The task is to find the biaxial strain in the (001) plane that brings the volume per atom of SnO2 (rutile) to 13.057 Å³. A deviation of up to 0.030 Å³ is accepted. We use PBE in CP2K 2026.2. The calculations can be done at 0, +1, +2 and +3 % only.

We start at 0 %. The result is 12.881 Å³. A value that is too low calls for a change of setting. Since stretching a crystal usually gives it more volume, the change went toward +1 %. This gave 13.061 Å³. This meets the target of 13.057 Å³ within the tolerance. The search ends after two runs.